Which strain along [001] under uniaxial stress gives Zn5TeSe2S2 (I-4m2) the volume per atom we want?

At which strain along [001] under uniaxial stress does the volume per atom of Zn5TeSe2S2 (I-4m2) reach 22.160 Å³, to within 0.009 Å³? Calculations with PBEsol in Quantum ESPRESSO 7.5 can answer that. The calculations can only be run at a fixed set of settings: 0, +1, +2 and +3 %.

At 0 %, the starting point, the result is 22.041 Å³. The result so far is too low, and physics points the way: stretching a crystal usually gives it more volume. Moving accordingly to +1 % gives 22.100 Å³. By a linear estimate from the last two runs, the target lies near +2.0 %. The run at +2 %, the nearest setting available, gives 22.164 Å³. Close enough: the search is complete.